Which of 10 crystals that contain boron reaches an effective electron mass of 0.53 mₑ, within 0.02 mₑ? To answer this, the effective electron mass is computed with PBE in Quantum ESPRESSO for one candidate at a time.

For each candidate, the band gap is known from previous calculations. The values are as follows.

```
candidate,band gap (eV)
YBO3 (R-3c),3.395
AlGaBSb3 (C222_1),0.509
Al2B3As5 (C2),0.992
HgPb2B2O6 (R-3m),1.450
KBS2 (R3m),0.347
Al2GaB2N5 (R3m),2.885
Al5B2As5P2 (R3m),0.390
LiBS2 (I-42d),2.513
Al4B2P5N (P1),1.113
B4PN3 (P-43m),1.727
```

In earlier results for crystals that contain boron, crystals whose band gap is larger mostly have an effective electron mass that is larger, which serves as a guide for the selection.

Starting the search, Al2B3As5 is calculated first and gives 0.36 mₑ. This is too low, so the next candidate should have a larger band gap. The choice is B4PN3, whose band gap is 1.727 eV, and it gives 0.36 mₑ. With the last result too low, Al2GaB2N5 is chosen next for its larger band gap of 2.885 eV. Its calculation gives 0.42 mₑ. Since the result lies below the target, a crystal with a larger band gap is taken next: YBO3, at 3.395 eV, which gives 0.77 mₑ. No crystal found in the search reaches 0.53 mₑ, and the workflow therefore closes after four runs. Following the rule used to choose candidates, and in light of the values already computed, the band gap of the wanted crystal is expected to lie between 2.885 eV and 3.395 eV. None of the untried candidates does, so the search ends with Al2GaB2N5's 0.42 mₑ as the closest result.